We look for the pressure at which the mean nearest-neighbour distance of SnTeO4 (Cmmm) reaches 2.09 Å, within 0.01 Å, using PBEsol in GPAW. We can run at 0, 5, 10 and 15 GPa only.

The first run, at 10 GPa, gives 2.05 Å. The value so far is too low. Since pressure usually brings the atoms closer together, the next run uses 0 GPa, which gives 2.09 Å. That is close enough to the target of 2.09 Å, and the search stops here.